Among 15 crystals that contain nitrogen, a crystal with a density of 5.611 g/cm³ is sought, within a tolerance of 0.300 g/cm³. Each candidate is calculated in turn, with r2SCAN in VASP. For all candidates, the mean atomic mass is available in advance. The values are as follows.

```
candidate	mean atomic mass (u)
HfVN2 (R-3m)	64.36
La3YN4 (Pm-3m)	70.21
H4BrN (P-43m)	16.32
HfV5CN5 (P3m1)	42.94
Sc3Al3GaB5N12 (P31m)	21.15
W2N (R-3m)	127.23
Hf2TaNb2N5 (Imm2)	79.38
Ga3AsN2 (Cmc2_1)	52.02
TiMoCN (P3m1)	42.46
WMo3N2 (Imm2)	83.28
AlB3As2N2 (Cm)	29.66
MgGeN2 (R-3m)	31.24
Nb4N3 (I4/mmm)	59.09
Y2ScInN4 (R3m)	49.20
YAlInN3 (Imm2)	45.45
```

Earlier results for crystals that contain nitrogen show that those with a higher mean atomic mass mostly have a higher density. This trend guides the choice of candidates here. For AlB3As2N2, the first candidate, the calculation gave 4.487 g/cm³. As the value is too low, the search moved to a higher mean atomic mass, choosing TiMoCN (42.46 u). The calculation gave 6.843 g/cm³. The straight line through the two latest results met the target at a mean atomic mass of about 35.77 u, and MgGeN2, at 31.24 u, was the nearest candidate left. It gave 5.518 g/cm³. The result matches the target of 5.611 g/cm³, so this is the crystal that was looked for. The search took three runs.